To find the biaxial strain in the (0001) plane at which the mean nearest-neighbour distance of ZrSnO3 (R3m) comes to 2.0707 Å, give or take 0.0006 Å, I did a series of PBEsol runs in VASP 6.6.1. The only settings available for runs are -1, -0.5, 0, +0.5 and +1 %.

First run: 0 %, result 2.0637 Å. The result so far is too low. Since stretching a crystal usually moves its atoms apart, I moved to +0.5 %, which gives 2.0670 Å. Drawing a straight line through the last two results puts the target near +1.06 %. So next is +1 %, giving 2.0704 Å. This meets the target of 2.0707 Å within the tolerance, and I stopped after three runs.